Out of 10 crystals of space group Pnma, one with a mean nearest-neighbour distance of 2.40 Å is sought, within 0.04 Å. Each candidate is calculated in turn with PBEsol in GPAW 26.7.0. The mean atomic mass of every candidate is known beforehand:

| candidate | mean atomic mass (u) |
|---|---|
| K2Te3 | 92.2 |
| VCoSi | 46.0 |
| Mg2SiO4 | 20.1 |
| RhGe | 87.8 |
| HfSn | 148.6 |
| TiAl | 37.4 |
| Ni2Si | 48.5 |
| Pt2Si | 139.4 |
| Ni3C | 47.0 |
| Pd2Si | 80.3 |

Previous results for crystals of space group Pnma suggest a link: a higher mean atomic mass mostly comes with a larger mean nearest-neighbour distance. The choice of candidates follows this.

The first calculation, for RhGe, gives 2.46 Å. Too high. The search moves to a lower mean atomic mass and takes Pd2Si (80.3 u). Its result is 2.39 Å. The result meets the target value 2.40 Å. This crystal is the one sought, found after two runs.